I want to find, among 12 crystals that contain nickel, one with a Debye temperature of 189.27 K, within 10.00 K. I compute the candidates one after another with PET-OMat-S in UPET.

From earlier calculations I already have the mean nearest-neighbour distance for every candidate:

```
candidate	mean nearest-neighbour distance (Å)
FeNiSi4 (P4/mmm)	2.32
Mn2Fe3Ni3 (Pmm2)	2.48
Co2NiRhRu (Cm)	2.52
Ni4Hg3Sn3 (P2/m)	2.64
CoNi4Pd5 (P-6m2)	2.63
Ni2PbAs2H2O10 (C2/m)	1.62
FeCoNiCu (Pmm2)	2.48
Ta2NiO6 (P-1)	1.86
Ni2AgRh (P3m1)	2.54
NiHg2 (P4/mmm)	2.71
MgZnFeNi (Pmm2)	2.60
In2NiSn (P4/mmm)	2.87
```

I guide the choice by a trend seen in earlier results for crystals that contain nickel: those with a larger mean nearest-neighbour distance mostly have a lower Debye temperature.

For the first candidate, Mn2Fe3Ni3, the result is 465.61 K. With the result above the target, I go to a larger mean nearest-neighbour distance and calculate In2NiSn (2.87 Å). It gives 116.24 K. I estimate with a straight line through the last two results that the target lies at a mean nearest-neighbour distance of about 2.79 Å. The nearest remaining candidate, NiHg2 (2.71 Å), gives 188.03 K. With this crystal the target is met, and I end the search after three runs.